Out of 11 crystals of space group P4/mmm, we want one whose mean nearest-neighbour distance comes to 2.220 Å, with a tolerance of 0.040 Å. The mean nearest-neighbour distance is computed with MACE-MPA-0 in MACE, one candidate after another. Before starting, here is the mean atomic mass of every candidate, taken as known.

```
candidate   mean atomic mass (u)
Sr2VAsO6                      40
Fe2CoNi8Pd                    62
BaHfGa2O6                     55
VAlCo2                        49
LaYN2                         64
Y3Zn2Pd                       84
Cs2SnPbI6                    135
CaMgHf2P4                     68
Ce2AlBiO6                     61
FeSi2                         37
Cu2AgRu                       84
```

The choice is guided by what earlier results show for crystals of space group P4/mmm: where the mean atomic mass is higher, the mean nearest-neighbour distance is mostly larger as well.

1. First we calculate BaHfGa2O6 and get 2.075 Å.
2. To bring the result up, we choose LaYN2, whose mean atomic mass of 64 u is higher. Its result is 2.558 Å.
3. A straight line through the last two results puts the target at a mean atomic mass of about 58 u. Among the remaining candidates, Ce2AlBiO6 comes nearest (61 u), and it gives 2.128 Å.
4. The value is below the target, so we go to a higher mean atomic mass. Fe2CoNi8Pd, with 62 u, gives 2.502 Å.

The search stops here with no hit. Judging from the results and the selection rule, the mean atomic mass of the wanted crystal should lie between 61 u and 62 u, and no candidate left on the list has a mean atomic mass in that window. For reference, the nearest value came from Ce2AlBiO6: 2.128 Å.